### Screening crystals of space group Cm by band gap

Goal: among 13 crystals of space group Cm, find one whose band gap is 0.8 eV within 0.1 eV. Method: SCAN calculations in GPAW 26.7.0, one candidate after another.

The table below lists the mean nearest-neighbour distance for each candidate. These values come from earlier calculations.

| candidate | mean nearest-neighbour distance (Å) |
|---|---|
| Hf2Si2SO7 | 1.75 |
| LuGaO3 | 1.90 |
| Cd12Te2Se9S | 2.64 |
| Zn8TeSeS6 | 2.35 |
| Si2Sn2SO7 | 1.73 |
| Cd4TeSe3 | 2.67 |
| Si5Ge4SnC2 | 2.13 |
| Al2GaInP4 | 2.38 |
| Al2GaInSb4 | 2.67 |
| Mg8TeSeS6 | 2.47 |
| Mg5Zn3TeSeS6 | 2.41 |
| Zr2Si2SO7 | 1.75 |
| Cd4Se3S | 2.59 |

Among crystals of space group Cm, a larger mean nearest-neighbour distance mostly goes with a smaller band gap, as earlier results show. We use this to choose among the candidates. The first calculation is for LuGaO3 and gives 3.0 eV. To lower the result, we choose a larger mean nearest-neighbour distance. The candidate Cd12Te2Se9S (2.64 Å) gives 1.0 eV. The value exceeds the target, so a crystal with a larger mean nearest-neighbour distance comes next. For Cd4TeSe3, with 2.67 Å, the result is 0.8 eV. This matches the target of 0.8 eV within the tolerance, so this crystal is the one we are looking for.